### Search of crystals that contain mercury for a set value of mean nearest-neighbour distance

This section records a search among 9 crystals that contain mercury for one with a mean nearest-neighbour distance of 2.64 Å, with a tolerance of 0.01 Å. Candidates are calculated one after another with PET-OMAD-S using UPET. The table below gives the known mean atomic mass of each candidate.

```
candidate           mean atomic mass (u)
Cd3HgTe4 (P-43m)                     131
HgTe (P3_221)                        164
Hg2TeS (P-4m2)                       140
Hg2PbSeS2 (I-4m2)                    125
Hg2SeS (R3m)                         128
HgPbTeSe (R3m)                       154
BeCd2HgSe4 (Pm)                       94
CdHg2Te3 (C2)                        149
Mg2Zn3Hg3S8 (P3m1)                    69
```

Among crystals that contain mercury, a higher mean atomic mass has mostly gone with a larger mean nearest-neighbour distance in earlier results, and the choice of candidates is guided by this.

First, Hg2PbSeS2 is calculated, giving a mean nearest-neighbour distance of 2.62 Å. That falls short, so the next candidate is Hg2SeS, with a higher mean atomic mass of 128 u. The calculation gives 2.57 Å. With Hg2SeS the result moves the wrong way, so the mean atomic mass is only a rough guide. The search continues from here. Since the result falls short of the target, CdHg2Te3 is chosen next for its higher mean atomic mass of 149 u. Its value is 2.74 Å. Joining the last two results by a straight line gives a mean atomic mass of about 137 u for the target. Hg2TeS, with 140 u, is the closest of those remaining and gives 2.64 Å. That is within the tolerance: Hg2TeS gives 2.64 Å, and four runs were needed in all.